Our aim was to identify, among 11 crystals with the cubic Laves structure, a crystal with a density of 3.01 g/cm³ to within 0.30 g/cm³. Each candidate's density was calculated in turn with PET-OMAD-S in UPET 0.3.1. For each candidate we already had the mean atomic mass, as shown in the following table.

```json
[
  {"candidate": "LaMg2", "mean atomic mass (u)": 62.51},
  {"candidate": "TaBe2", "mean atomic mass (u)": 66.32},
  {"candidate": "V2W", "mean atomic mass (u)": 95.24},
  {"candidate": "NbW2", "mean atomic mass (u)": 153.53},
  {"candidate": "HfNi2", "mean atomic mass (u)": 98.63},
  {"candidate": "Ru2Mo", "mean atomic mass (u)": 99.36},
  {"candidate": "LuAl2", "mean atomic mass (u)": 76.31},
  {"candidate": "LaAg2", "mean atomic mass (u)": 118.22},
  {"candidate": "ScAl2", "mean atomic mass (u)": 32.97},
  {"candidate": "MgW2", "mean atomic mass (u)": 130.66},
  {"candidate": "YNi2", "mean atomic mass (u)": 68.76}
]
```

For crystals with the cubic Laves structure, previous results indicate that the density tends to be higher where the mean atomic mass is higher, and the choice of the next candidate followed this trend.

1. We began with MgW2 and obtained a density of 12.27 g/cm³.
2. With the value above the target, we moved to ScAl2, whose mean atomic mass of 32.97 u is lower, and found 3.08 g/cm³.

That matches the target of 3.01 g/cm³, and the search was complete.